How we set the transverse strain of ZnPbSeS (P3m1) by changing the strain along [0001] under uniaxial stress

We used VASP with rev-vdW-DF2 to work out which strain along [0001] under uniaxial stress gave ZnPbSeS (P3m1) a transverse strain of 0.08 %, allowing 0.01 % either way. Only the settings -3, -1.5, +1.5 and +3 % are admissible for the calculations.

At +1.5 %, the starting point, the calculation gave -0.04 %. At this point the value was too low. We knew that a crystal that is stretched in one direction usually shrinks across it, so we moved to -3 %, which gave 0.08 %. This was close enough to 0.08 %, so no further runs were needed.